A search among crystals of space group P2/m that contain fluorine for a target density

Among 11 crystals of space group P2/m that contain fluorine, one with a density of 3.502 g/cm³ within 0.090 g/cm³ is sought. Candidates are calculated one after the other with PBEsol using VASP 6.6.1. The following table lists the known mean atomic mass of each candidate.

| candidate | mean atomic mass (u) |
|---|---|
| VCuI2F | 77.46 |
| Mg3CdF8 | 28.11 |
| AlSbP2F2 | 41.45 |
| LiCrF4 | 22.49 |
| LiAgF | 44.60 |
| Mg3HgF8 | 35.46 |
| MnNi3F8 | 31.92 |
| LiAgH2F4 | 24.10 |
| RbY2AgF8 | 43.59 |
| NaLi2F3 | 15.64 |
| Ag4OF | 77.75 |

As earlier results for crystals of space group P2/m that contain fluorine show, those with a higher mean atomic mass mostly have a higher density as well, and this relationship informs the order in which candidates are examined.

Starting with NaLi2F3, the calculated density is 2.699 g/cm³. This value is too low, so a crystal with a higher mean atomic mass is considered next: LiAgH2F4, whose mean atomic mass is 24.10 u. It gives 3.818 g/cm³. Drawing a straight line through the two most recent results, the target corresponds to a mean atomic mass of roughly 21.71 u. Among the candidates left, LiCrF4, with 22.49 u, lies closest, and its calculation gives 3.512 g/cm³. The result matches the target of 3.502 g/cm³ within the tolerance, so this crystal is identified as the one sought.